We looked for the biaxial strain in the (010) plane that brings the in-plane stress of W2Mo2Te3S5 (Cm) to 0.749 GPa (tolerance 0.200 GPa), calculating with PBE+D3(BJ) in VASP 6.6.1. Only -1.5, -0.75, +0.75 and +1.5 % can be used as settings for the runs.

The first run, at -0.75 %, gives -0.969 GPa. More stretching needs more tensile stress, as is well established. With the value too low, the search moves to +1.5 % and obtains 1.695 GPa.

A straight line through the last two runs reaches the target at about +0.70 %. The nearest available setting is +0.75 %, which gives 0.885 GPa. That meets the tolerance, and the search finishes after three runs.